# Candidates among crystals that contain cobalt for a required net spin moment per atom

A net spin moment per atom of 0.526 μB, to within 0.070 μB, is sought among 15 crystals that contain cobalt. One candidate at a time is calculated with r2SCAN in the unnamed plane-wave code. Prior to these calculations, all structures were relaxed using PBE. In the following table, the density of states near the Fermi level known from earlier calculations is shown for each candidate.

| candidate | structure | DOS within 0.2 eV of the Fermi level (states/eV per atom) |
|---|---|---|
| FeCo3Si3Ge | R3 | 0.26 |
| FeCoB2 | P2_1/m | 0.47 |
| CoNi2Ru | C2/m | 1.10 |
| Mn2Co3Ni2 | I4mm | 0.87 |
| Co3Cu3Sn2 | R-3m | 0.49 |
| MnFeCo2Ni4 | Pmm2 | 0.68 |
| Co3Cu5 | P-6m2 | 0.72 |
| Co2CuPd | P4mm | 0.64 |
| FeCoNiPt | P4mm | 0.80 |
| CoCu | WC type | 0.53 |
| Co2Cu3 | R-3m | 0.55 |
| FeCoNi | I4mm | 0.77 |
| Mn3Co3Pt2 | P4mm | 0.54 |
| Al2CoIr | P4/mmm | 0.23 |
| CoNiPd2O4 | C2/m | 0.35 |

Earlier results for crystals that contain cobalt show that a higher density of states near the Fermi level mostly goes with a larger net spin moment per atom. This is used to guide the choice of candidates.

A first calculation is made for CoNi2Ru, giving 1.050 μB. Since the result is too high, a lower density of states near the Fermi level is required. The candidate Mn2Co3Ni2 (0.87 states/eV per atom) gives 1.808 μB. For Mn2Co3Ni2, the rule of thumb fails, as the result departs from the target. Other factors besides the density of states near the Fermi level must play a part, and the search proceeds. Since the result is too high, a lower density of states near the Fermi level is required. The candidate Co3Cu3Sn2 (0.49 states/eV per atom) gives 0.518 μB. This is the crystal that was sought, and the search ends after three runs.